The task is to identify which of 9 crystals that contain magnesium has a band gap of 2.339 eV, within 0.100 eV. The band gap is calculated with optB88-vdW in SIESTA, one candidate at a time. Earlier calculations provide the formation energy for every candidate, as given in the following table.

| candidate | structure | formation energy (eV/atom) |
|---|---|---|
| MgGeO3 | C2/m | -2.2194 |
| CaMgSn2 | P4/mmm | -0.4761 |
| MgZnFe2F10 | C2 | -2.6812 |
| MgGeO3 | C2/c | -2.3572 |
| Mg2Sn | antifluorite | -0.2251 |
| MgZn5O6 | R3 | -1.9091 |
| MgZn2CdO4 | Pm | -1.9925 |
| CaMg5GeSnO2 | Amm2 | -1.3561 |
| MgZnHF3 | Cmcm | -2.5504 |

Among crystals that contain magnesium, a higher formation energy has in earlier results mostly gone with a smaller band gap, and the selection is guided accordingly.

The search begins with MgZn5O6, which gives 1.343 eV.

As the result falls short of the target, the next candidate should have a lower formation energy. MgGeO3 (C2/c), at -2.3572 eV/atom, is chosen and yields 2.629 eV.

A linear estimate from the last two results places the target near a formation energy of -2.2562 eV/atom. The nearest remaining candidate is MgGeO3 (C2/m), with -2.2194 eV/atom, which yields 2.075 eV.

The screening stops here without a result. Taken together, the computed values and the selection rule indicate a formation energy between -2.3572 eV/atom and -2.2194 eV/atom for the wanted crystal, and none of the candidates still untried lies in that range. The value closest to the target of 2.339 eV was 2.075 eV, obtained for MgGeO3 (C2/m).